We look for the biaxial strain in the (110) plane that brings the in-plane stress of TaAs (I4_1md) to 9.517 GPa. A deviation of 1.000 GPa is allowed. The method is PET-OMat-S, in UPET 0.3.1. We can run the calculation at -3, -1.5, +1.5 and +3 % only.

At +1.5 %, the first run gives 5.374 GPa.

The current value is too low. Physics tells us that more stretching needs more tensile stress. This points to +3 %, which gives 10.037 GPa.

The value lies within the tolerance, so we stop.